Among 8 crystals that contain tantalum, one with an effective electron mass of 0.19 mₑ, within 0.02 mₑ, was sought. The effective electron mass was calculated for one candidate at a time with VASP 6.6.1 at the SCAN level. The geometries used were obtained from a preceding relaxation with PBEsol. From earlier calculations, the following values of minimum direct gap are available for the candidates.

| candidate | minimum direct gap (eV) |
|---|---|
| Ba2TaAlO6 (Fm-3m) | 4.030 |
| TaSbN2O (Fmmm) | 0.410 |
| TaRuCN (R3m) | 0.652 |
| Ta2NbPO10 (Cm) | 2.782 |
| Ta2NbAsO10 (Cm) | 2.760 |
| Ba2ScTaO6 (Pmm2) | 1.622 |
| NaTa3O8 (Pmmn) | 3.603 |
| Li2TaNbO6 (R-3) | 3.427 |

The selection is guided by earlier results for crystals that contain tantalum, in which a larger minimum direct gap mostly went with a larger effective electron mass. A first calculation for Li2TaNbO6 gave 0.64 mₑ. Since the last result was too high, a candidate with a smaller minimum direct gap was taken. For Ba2ScTaO6 (1.622 eV), 0.51 mₑ was obtained. A result above the target was obtained, so TaSbN2O was selected, having a smaller minimum direct gap of 0.410 eV. The calculation gave 0.20 mₑ. This crystal meets the tolerance and is recorded as the result of the search, which required three runs.